The search covers 9 crystals that contain bismuth, with the goal of a longitudinal speed of sound of 3.27 km/s within 0.10 km/s. One candidate at a time is calculated with PBE, run in VASP 6.6.1. Previous calculations supply the volume per atom of all candidates, as shown in the table below.

| candidate | volume per atom (Å³) |
|---|---|
| Be6BiAsP2 (Fmm2) | 15.132 |
| CaSnBi2O6 (R-3) | 15.622 |
| Ba2TaBiO6 (C2/m) | 16.246 |
| GaBiO3 (P6_3/mmc) | 13.953 |
| Al2InBi2As (Cm) | 31.639 |
| K4AgAuBi2 (C2/m) | 36.745 |
| ScBi (rock salt) | 27.449 |
| GaBi (zinc blende) | 33.577 |
| ScAlBi2O6 (P-6m2) | 14.111 |

In earlier results for crystals that contain bismuth, candidates with a larger volume per atom have mostly had a lower longitudinal speed of sound. This is used here to narrow the choice. The first candidate is Be6BiAsP2, and its longitudinal speed of sound comes out as 5.80 km/s. To bring the value down toward the target, we move to a larger volume per atom with K4AgAuBi2, whose volume per atom is 36.745 Å³. Its result is 2.25 km/s. Joining the last two results with a straight line points to a volume per atom of about 30.535 Å³. Among those still untried, Al2InBi2As (31.639 Å³) is nearest, and its result is 3.52 km/s. A straight line through the last two results puts the target at a volume per atom of about 32.644 Å³. Of the crystals left, GaBi comes nearest (33.577 Å³), and it gives 3.00 km/s. What the results and the search rule suggest is a crystal with a volume per atom from 31.639 Å³ to 33.577 Å³. No candidate that has not yet been tried lies in that interval. The search is therefore closed after four runs without a match, and the closest value reached was that of Al2InBi2As, at 3.52 km/s.